### Finding the biaxial strain in the (0001) plane at which AlGaCu2O4 (P-3m1) reaches a given band gap

We seek the biaxial strain in the (0001) plane at which AlGaCu2O4 (P-3m1) has a band gap of 2.940 eV. A deviation of 0.008 eV is accepted. The band gap is calculated with HSE06, using VASP 6.6.1. A prior relaxation with PBEsol provided the crystal structures. Calculations are available only at the following settings: -1.2, 0, +1.2 and +2.4 %.

A first calculation at +2.4 % yields 2.785 eV. The value from the first run is too low. That run used the outermost setting, so nothing lies further in that direction. We therefore turn to 0 %, and obtain 2.907 eV. A straight line through the two latest results suggests about -0.6 %. Since -1.2 % is the nearest setting, we run there. It gives 2.944 eV. This lies within the tolerance of the target, so the search ends.